Finding the strain along [001] under uniaxial stress that gives C (diamond) a target minimum direct gap

At what strain along [001] under uniaxial stress does the minimum direct gap of C (diamond) reach 5.15 eV, within 0.04 eV? We answer this with PBE calculations in GPAW 26.7.0. We can carry out calculations at -3, -2, -1 and 0 %, and at no other settings.

At 0 % the result is 5.59 eV.
Starting from an extreme setting gave a value above the target. That leaves only the settings on one side, and -1 % comes next, at 5.41 eV.
The last two points, joined by a straight line, meet the target at about -2.4 %. We used -2 %, the nearest setting, which gives 5.23 eV.
Since the last step did not go far enough, we went on to -3 %. It gives 5.05 eV.
No available setting hits 5.15 eV closely enough. It sits between the values for the neighbouring settings -3 % and -2 %, with -2 % the closer at 5.23 eV. A linear estimate between the two reaches the target at about -2.4 %.